# Finding the pressure that gives Si3N4 (Fd-3m) a chosen volume per atom

At which pressure does the volume per atom of Si3N4 (Fd-3m) reach 8.196 Å³, within 0.008 Å³? Calculations with PET-MAD-S 1.6 in UPET answer the question. Calculations are available only at 0, 1.5, 3, 4.5 and 6 GPa.

The first run, at 0 GPa, gives 8.239 Å³. The value found up to this point is too high. Pressure lowers the volume per atom, so the search moves to 3 GPa, where the result is 8.156 Å³.

The last two runs, joined by a straight line, point to about 1.6 GPa. The nearest setting on offer is 1.5 GPa. It gives 8.197 Å³. The target is reached within the tolerance, and the search finishes here.